The task is to find the biaxial strain in the (0001) plane at which SiGe (R3m) has a volume per atom of 22.0 Å³. A deviation of 0.1 Å³ is allowed. Each run is a calculation with PBEsol, done in GPAW 26.7.0. A calculation is possible at 0, +0.8, +1.6 and +2.4 %, but at no other setting.

Start with 0 %. The calculation returns 21.4 Å³.

We have a value that is too low. It is known that stretching a crystal usually gives it more volume. This points to +1.6 % as the next setting. That run gives 22.0 Å³.

The target of 22.0 Å³ is reached within the tolerance. The search ends after two runs.